The question is at which share of Ru replaced by Ir the formation energy of Ru3WO8 (P2/m) reaches −1.209 eV/atom, within 0.010 eV/atom. I approached it with PBE calculations in VASP. It should be said that the calculations are restricted to 0, 33.3, 66.7 and 100 %.

At 66.7 %, the calculation gives −1.147 eV/atom.

Because the result is too high and the trend is not yet known, I ran a second calculation at 100 %. The result was −1.062 eV/atom.

Linearly, the target would be reached at about 42 %. The nearest setting available is 33.3 %, and it yields −1.216 eV/atom.

This agrees with −1.209 eV/atom within the tolerance, so no further runs are needed.